At what number of layers does the minimum direct gap of BN (Fmm2) come to 4.345 eV, within 0.030 eV? The runs below, done with rev-vdW-DF2 in VASP, answer this. I should say that runs are possible at 1, 2, 3 and 5 layers and at nothing in between.

The first run, at 3 layers, gave 4.158 eV.

That is too low, and from one run alone it isn't clear which way to go, so the second run was at 1 layer. It gave 4.690 eV.

Between 1 layer and 3 layers the result passes the target, so 2 layers was next. It came out at 4.348 eV.

That meets the target within the tolerance, so there was no need to go further. In all, the search used three runs.